Among 13 films with (100) faces, we look for one with an electron affinity within 0.09 eV of 2.87 eV. Calculations with r2SCAN+rVV10 in the unnamed code are run for one candidate at a time. Before these calculations, the structures had been relaxed with PBEsol.

We begin from earlier calculations, which give the following band gap for the candidates.

```
candidate        crystal structure                    film  band gap (eV)
TaCrO4(100)                 Pmn2_1                   9.1 Å           1.00
NaLiAl2Se4(100)             C222_1                   9.1 Å           1.39
Al3Ga2Sb5(100)                  C2                  14.6 Å           0.41
HfO2(100)                   Pca2_1                  10.5 Å           4.60
AlIn2Cu3O6(100)               C2/m                  10.1 Å           0.57
SrYCoO4(100)                  I4mm                   3.7 Å           1.05
ZrO2(100)                        –   8 Å, O at the surface           4.04
SiGeN2O(100)                  P2_1                  19.2 Å           3.58
TiVO4(100)                 P-42_1m                   9.1 Å           0.32
Mg4ZnO5(100)                  C2/m                   4.3 Å           0.88
Zr3S2O4(100)                     –   8 Å, S at the surface           1.67
Ga5Sb3AsP(100)                   –   8 Å, P at the surface           1.02
Ga5Sb3As2(100)                   –  8 Å, As at the surface           0.96
```

Earlier results for films with (100) faces show that those with a larger band gap mostly have a smaller electron affinity. This guides the choice.

1. For the first candidate, NaLiAl2Se4(100), the calculation gives 3.65 eV.
2. The value exceeds the target, which points to a crystal with a larger band gap. SiGeN2O(100) has 3.58 eV, and its calculation gives 3.48 eV.
3. To bring the value down, we pick a crystal whose band gap is larger: HfO2(100), at 4.60 eV. The result is 2.89 eV.

This crystal meets the target of 2.87 eV within the tolerance, so it is the one we wanted.